The question is which biaxial strain in the (001) plane brings the volume per atom of KNaTa2O6 (Amm2) to 12.84 Å³, within 0.04 Å³. Calculations with MACE-MPA-0 in MACE answer it. The available settings are 0, +1.5, +3 and +4.5 %. No others can be run.

The search starts at +1.5 %. The result is 13.11 Å³.

So far the result is too high. Since stretching a crystal usually gives it more volume, the next setting is 0 %. It gave 12.86 Å³.

This meets the target of 12.84 Å³ within the tolerance. The search stops after two runs.